**Finding a match for a given effective hole mass in crystals of four elements**

Task: find which of 10 crystals of four elements has an effective hole mass of 0.921 mₑ, within 0.100 mₑ. The effective hole mass is calculated for one candidate at a time, with PBEsol in Quantum ESPRESSO 7.5.

The table lists the minimum direct gap for each candidate, from earlier calculations.

| candidate | minimum direct gap (eV) |
|---|---|
| AlGaB2N4 (R3m) | 3.568 |
| CsLaMoO5 (P4/nmm) | 3.167 |
| NaAgBrCl (R3m) | 2.197 |
| Ga5InAs3P3 (Pm) | 0.599 |
| Ba2TaBiO6 (Fm-3m) | 2.605 |
| BaHfAl2O6 (I-42m) | 3.456 |
| Mg4TiSiO8 (P3m1) | 4.565 |
| CuSbSeO (R3m) | 1.037 |
| BaYSe2F (P4/mmm) | 1.688 |
| Al2Ga2AsP3 (Pm) | 1.273 |

Earlier results on crystals of four elements are used here. In that group, the effective hole mass is mostly larger where the minimum direct gap is larger.

1. The first run is on Ba2TaBiO6. It gives 0.357 mₑ.
2. The value falls short. A crystal with a larger minimum direct gap should help. BaHfAl2O6, at 3.456 eV, gives 0.975 mₑ.

That matches the target of 0.921 mₑ. This is the crystal sought.